Which of 16 crystals that contain oxygen has a band gap of 1.63 eV, within 0.10 eV? The band gap is calculated with HSE06 in VASP, one candidate at a time. The crystal structures were relaxed beforehand with r2SCAN.

The known mean atomic masses of the candidates are listed below.

| candidate | structure | mean atomic mass (u) |
|---|---|---|
| Al2AgAuO4 | C2/m | 52.85 |
| Ca8Bi3AsO2 | Amm2 | 75.32 |
| TiPbSO2 | P4/mmm | 63.83 |
| CaCr4CoO8 | F-43m | 31.07 |
| Cu5Ag3O4 | C2 | 58.78 |
| Ca2Fe2BrClO4 | Cm | 37.12 |
| MgSO4 | Cmcm | 20.06 |
| Sc2SnPbO6 | R3 | 51.18 |
| LaScCdO4 | I4mm | 51.47 |
| ScTaO4 | P-1 | 48.32 |
| Sc2AlInO6 | P-6m2 | 32.77 |
| Si2GeSnO8 | Pm | 31.29 |
| WSiO4 | I4_1md | 45.99 |
| KNaNb2O6 | R3m | 34.39 |
| MgZn3O4 | Pmmm | 35.56 |
| Mg5Zn2O7 | Immm | 26.02 |

For crystals that contain oxygen, earlier results show that the band gap is mostly smaller where the mean atomic mass is higher. This helps in choosing which candidate to try. The search starts with Ca2Fe2BrClO4, which gives 2.82 eV. The value lies above the target, so the next candidate needs a higher mean atomic mass. ScTaO4, with 48.32 u, gives 5.06 eV. The result for ScTaO4 moved away from the target, against the rule of thumb. So the mean atomic mass is not all that counts. The search goes on. Since the value is too high, TiPbSO2 is chosen next for its higher mean atomic mass, 63.83 u. It gives 0.80 eV. Joining the last two results by a straight line suggests a mean atomic mass of about 60.81 u. Cu5Ag3O4, at 58.78 u, is the nearest remaining candidate and gives 1.65 eV. This is the crystal the search was aiming for.